We looked for the biaxial strain in the (11-20) plane that brings the volume per atom of TaCo6W (P-6m2) to 11.212 Å³ (tolerance 0.020 Å³), calculating with PBEsol in the unnamed code. Only -0.75, 0, +0.75 and +1.5 % can be used as settings for the runs.

We started at 0 %, which gives 11.327 Å³.
Stretching a crystal usually gives it more volume, as is well established. With the value too high, the search moves to -0.75 % and obtains 11.223 Å³.
That meets the tolerance, and the search finishes after two runs.